Target: a uniaxial stress of -0.385 GPa for ZnCd3Se2S2 (Pm), within 0.070 GPa. Setting to vary: strain along [010] under uniaxial stress. Each value is calculated with PET-MAD-S 1.6 in UPET. Only -1.5, -0.75, +0.75 and +1.5 % can be used as settings.

We start at -1.5 %. The result is -0.718 GPa. The value so far is too low. Since more stretching needs more tensile stress, the next setting is +0.75 %. It gives 0.400 GPa. From the last two runs, a linear estimate gives about -0.83 %. The closest setting we can use is -0.75 %. This gives -0.342 GPa. That is close enough to -0.385 GPa. We stop here.